Calculations with PBEsol, carried out in GPAW 26.7.0, are used to find the thickness of a film with (100) faces that brings the mean nearest-neighbour distance of TiSi (Cmmm) to 2.6226 Å, within 0.0030 Å. The data cover the settings 3.6, 7.3, 10.9 and 14.5 Å and no others.

The search begins at 14.5 Å, with a result of 2.6130 Å. Too low a value at the very first setting, which lies at one end of the range, leaves settings on one side only. Of these, 7.3 Å is tried next and gives 2.6218 Å. That result meets the target of 2.6226 Å within the tolerance, so no further runs are needed.